# Search over pressure for a chosen density of states near the Fermi level of TaWTe3S (P3m1)

The question was at which pressure the density of states near the Fermi level of TaWTe3S (P3m1) would be 0.723 states/eV per atom, with a tolerance of 0.009 states/eV per atom. It was answered by runs with r2SCAN+rVV10 in VASP 6.6.1. The geometries used here came from an earlier relaxation with rev-vdW-DF2. At no setting other than 0, 2, 4 and 6 GPa was a run possible.

The first run, at 0 GPa, gave 0.649 states/eV per atom. The first run, at an extreme setting, had fallen short of the target. With only one direction open, 2 GPa came next. Its result was 0.724 states/eV per atom. This met the tolerance, and the search stopped after two runs. Interpolating between the runs, exactly 0.723 states/eV per atom would have been reached at about 1.97 GPa.